At which biaxial strain in the (0001) plane does the density of Al4GaInSb6 (P3m1) reach 4.617 g/cm³, within 0.008 g/cm³? We answer this with PBE calculations in Quantum ESPRESSO. Runs are possible only at -0.8, 0, +0.8 and +1.6 %.

First run: 0 %, giving 4.565 g/cm³.

The current result is too low. It is known that stretching a crystal usually lowers its density. This points to -0.8 %, which gives 4.616 g/cm³. This lies within the tolerance. The search stops here, after two runs.